The density of PdPtW (Imm2) was to be brought to 18.967 g/cm³, within 0.040 g/cm³, by choosing the biaxial strain in the (001) plane. Each run used PET-OMAD-S in UPET. Runs were possible only at -3.6, -2.4, -1.2 and 0 %.

At 0 %, the first run gave 18.192 g/cm³.

The value so far was too low. Since stretching a crystal usually lowers its density, the next run used -1.2 %, which gave 18.471 g/cm³.

A linear estimate from the last two runs put the target near -3.3 %. The run at -3.6 %, the closest setting available, gave 18.981 g/cm³.

The tolerance was met at this point, and the search for 18.967 g/cm³ was complete.

The table below records every run from this study in the order it was carried out.

```
strain (%)  density (g/cm³)
0                    18.192
-1.2                 18.471
-3.6                 18.981
```